## Selecting from crystals of space group C2 by maximum zone-centre phonon frequency without LO shift

Which of 15 crystals of space group C2 has a maximum zone-centre phonon frequency without LO shift of 324.61 cm⁻¹, to within 30.00 cm⁻¹? To answer this, the maximum zone-centre phonon frequency without LO shift is calculated for one candidate at a time, with PET-OMat-S in UPET 0.3.1. The table below lists the mean nearest-neighbour distance of each candidate, taken from earlier calculations.

| candidate | mean nearest-neighbour distance (Å) |
|---|---|
| Na6HS2Cl | 2.4899 |
| ZrTi2TaSi6Ge2 | 2.5901 |
| Si3Ge3N8 | 1.7729 |
| Zn7Cu3 | 2.6085 |
| Ga3In2As5 | 2.5312 |
| CdHg5Te6 | 2.7442 |
| TaAlAs | 2.6459 |
| Si3Ge2SnN8 | 1.7812 |
| In3B5N8 | 1.5883 |
| Al3Cu2Ag | 2.6494 |
| TiTaSi3Ge | 2.5765 |
| AlInCdTe2S2 | 2.4690 |
| LuSbAs | 2.8156 |
| CuAuSn4Pb4 | 2.8498 |
| V2MnCuSe7 | 2.3853 |

Earlier results for crystals of space group C2 show that those with a larger mean nearest-neighbour distance mostly have a lower maximum zone-centre phonon frequency without LO shift. This guides the choice of the next candidate.

The search begins with TaAlAs, for which the calculation gives 383.29 cm⁻¹.

That is too high, so the next candidate is a crystal with a larger mean nearest-neighbour distance: CdHg5Te6, whose mean nearest-neighbour distance is 2.7442 Å. It gives 172.49 cm⁻¹.

Assuming a straight line through the last two results gives an estimated mean nearest-neighbour distance of 2.6733 Å. Of the candidates still open, Al3Cu2Ag, with 2.6494 Å, is closest. It gives 339.03 cm⁻¹.

That matches the target, 324.61 cm⁻¹, and the search ends here.